**Finding the thickness of a film with (10-10) faces that gives CdTe (wurtzite) a chosen electron affinity**

Calculations with PBEsol in GPAW 26.7.0 are used to find at which thickness of a film with (10-10) faces the electron affinity of CdTe (wurtzite) equals 3.89 eV, within 0.03 eV. Calculations are available only at 4, 7.9, 11.9 and 15.9 Å.

The calculation at 15.9 Å, the first in the series, gives 4.11 eV.

At the first setting, which lies at the edge of the range, the value was too high. The search continues on the only side left, with 7.9 Å, and the result is 3.88 eV. The target is reached within the tolerance, and the search finishes here.